# Finding a crystal with a set surface energy among films with (10-10) faces

Here the question was which of 12 films with (10-10) faces reaches a surface energy of 2.441 J/m², to within 0.080 J/m². The candidates were done one after another with PBE in VASP 6.6.1. From earlier calculations, the mean nearest-neighbour distance of each candidate is already known:

| candidate | crystal structure | film | mean nearest-neighbour distance (Å) |
|---|---|---|---|
| Mg5Au(10-10) | R32 | 7.7 Å | 2.79 |
| Co(10-10) | hcp | 8.6 Å | 2.44 |
| Ag(10-10) | P6_3/mmc | 10.2 Å | 2.89 |
| YRe2(10-10) | P6_3/mmc | 4.7 Å | 2.64 |
| GaInN2(10-10) | R-3m | 5.5 Å | 1.98 |
| TiPdGe(10-10) | P-62m | 9.6 Å | 2.57 |
| MgCdSe2(10-10) | P6_3mc | 7.5 Å | 2.54 |
| GePb2C(10-10) | P6_3mc | 7.1 Å | 2.44 |
| MgTe(10-10) | NiAs type | 7.3 Å | 2.93 |
| RbC8(10-10) | P6/mmm | 8.6 Å | 1.61 |
| KAlMo2O8(10-10) | P-3m1 | 4.9 Å | 1.81 |
| CdTe(10-10) | wurtzite | 12.1 Å | 2.82 |

For films with (10-10) faces, earlier results suggest a trend: the mean nearest-neighbour distance and the surface energy tend to move in opposite directions, so those with a larger mean nearest-neighbour distance mostly have a lower surface energy. This guides which one to pick.

The first candidate is KAlMo2O8(10-10), and its surface energy comes out at 1.924 J/m².

Since the value falls short, the next candidate is RbC8(10-10), whose mean nearest-neighbour distance of 1.61 Å is smaller. The result is 2.482 J/m².

That is close enough to 2.441 J/m², so the search stops with this crystal.